Which biaxial strain in the (10-10) plane gives Al11InO17 (P6_3/mmc) the wanted density

To find the biaxial strain in the (10-10) plane at which the density of Al11InO17 (P6_3/mmc) is 3.51 g/cm³, within 0.01 g/cm³, I ran a series of calculations with PET-OMat-S in UPET. Runs are possible only at -1, 0, +1 and +2 %, so that is the set of settings to choose from.

The first setting was 0 %, with a result of 3.56 g/cm³. The value so far was too high, and since stretching a crystal usually lowers its density, the next setting had to lie on the side that corrects this. I chose +2 %, which gave 3.46 g/cm³. A straight line through the last two runs reaches the target at about +1.0 %, and the nearest setting available is +1 %, which gave 3.51 g/cm³. Since this lies within the tolerance, the search was complete after three runs.